The task is to pick, from 11 films that contain gallium, one with a band gap of 0.77 eV, allowing 0.06 eV either way. The band gap of each candidate is calculated with LDA in CP2K, one at a time.

For each candidate, the mean nearest-neighbour distance is known from previous calculations. These values are collected here.

| candidate | crystal structure | film | mean nearest-neighbour distance (Å) |
|---|---|---|---|
| GaP(110) | zinc blende | 11.5 Å | 2.32 |
| GaTlAsP(11-20) | R3m | 4.1 Å | 2.39 |
| Al6Ga(100) | C2/m | 14.1 Å | 2.74 |
| AlGa2As3(010) | Imm2 | 18.1 Å | 2.42 |
| AlGaO3(001) | C2/m | 11.1 Å | 1.77 |
| GaInSb2(11-20) | P3m1 | 4.5 Å | 2.62 |
| GaN(110) | zinc blende | 11.3 Å | 1.90 |
| AlGaCu2O4(10-10) | P-3m1 | 5.0 Å | 1.84 |
| Ga2Cu2Te3Se(110) | – | 8 Å, Se at the surface | 2.45 |
| Al4Ga3In2N9(010) | – | 14 Å, In at the surface | 1.91 |
| LaGa3Cu(100) | I4mm | 4.2 Å | 2.59 |

To choose among the candidates, we relied on a trend seen in earlier results for films that contain gallium: a larger mean nearest-neighbour distance mostly goes with a smaller band gap.

The first candidate is Al6Ga(100), and its band gap comes out as 0.00 eV. That lies below the target, so we move to GaP(110), which has a smaller mean nearest-neighbour distance of 2.32 Å. The calculation gives 0.97 eV. From a linear estimate based on the last two results, a mean nearest-neighbour distance of about 2.41 Å should reach the target. The best match left is AlGa2As3(010), at 2.42 Å, which gives 0.81 eV. That matches the target of 0.77 eV, and so this crystal is the one sought. The search took three runs in total.